This section finds the biaxial strain in the (001) plane that gives TaNbMo2O8 (Cmm2) a mean nearest-neighbour distance of 1.9406 Å. The tolerance is 0.0020 Å. LDA calculations in VASP 6.6.1 are used. The available settings are -4.5, -3, -1.5 and 0 %. No other settings can be run.

First run: -1.5 %, giving 1.9620 Å. So far the value is too high. We know that stretching a crystal usually moves its atoms apart. The search therefore moves to -3 % and obtains 1.9405 Å.

This is within the tolerance, so the search ends. By interpolation, a value of exactly 1.9406 Å corresponds to about -2.99 %.